The question is which of 13 crystals of four elements has an effective electron mass of 0.823 mₑ, within 0.030 mₑ. I calculate the effective electron mass with PBE in PySCF 2.15.1, one candidate at a time. The crystal structures were relaxed beforehand with PBEsol.

Earlier calculations give the band gap for each candidate, as follows.

```
candidate            band gap (eV)
HfTiPb2O6 (P4mm)             1.706
Sc2AlInN4 (P4/mmm)           0.843
CsAg2BrCl2 (P2_1/m)          2.057
Cs2GePbI6 (Fm-3m)            0.698
Cs2Pb2Br3Cl3 (R-3m)          1.568
ZnCdSn2O6 (R3)               1.210
LuScAl2O6 (Fm-3m)            1.774
Cs2SnPbCl6 (P4/mmm)          1.109
RbPbI2Br (P4/mmm)            0.994
Y3Al2InN6 (P3m1)             1.395
Al3SbAsP (P3m1)              0.556
CsKB6H6 (F-43m)              4.627
Al6Sb3AsP2 (Cm)              0.410
```

My choice follows a trend from earlier results for crystals of four elements: a larger band gap mostly means a larger effective electron mass. Starting with Sc2AlInN4, I obtain an effective electron mass of 0.286 mₑ. Since the result is below the target, I picked a crystal with a larger band gap: CsAg2BrCl2, at 2.057 eV. It gives 0.472 mₑ. A straight line through the last two points gives a target band gap of roughly 4.348 eV. Among those left, CsKB6H6 is closest at 4.627 eV, and its result is 0.843 mₑ. This crystal meets the criterion, so I stopped after three runs.